The task is to find the pressure at which the band gap of BP (zinc blende) reaches 1.03 eV, within 0.01 eV. We answer this with PBEsol calculations in VASP 6.6.1. Runs can only be done at the following settings: 0, 5, 10 and 20 GPa.

At 0 GPa, our first calculation gives 1.11 eV.

The first run, at the outermost setting, gave a value that is too high. With that, the search can only move in one direction. Next comes 5 GPa, with a result of 1.07 eV.

A linear estimate from the last two runs points to about 10.0 GPa. We take 10 GPa, the closest available setting, and get 1.03 eV.

That is close enough to 1.03 eV, and the search ends after three runs.